Calculations with PBE, carried out in VASP 6.6.1, were used to determine the biaxial strain in the (0001) plane at which the density of GaPO4 (P3_121) equals 3.245 g/cm³ within 0.010 g/cm³. Calculations are available only at the following settings: -2.4, -1.2, 0, +1.2 and +2.4 %.

At 0 %, the initial calculation yields 3.353 g/cm³.

As stretching a crystal usually lowers its density, and the value obtained so far was too high, the search continued with +2.4 %. The result was 3.239 g/cm³.

The search therefore ends, having required two runs in total.

By interpolation between runs, the setting for exactly 3.245 g/cm³ is about +2.27 %.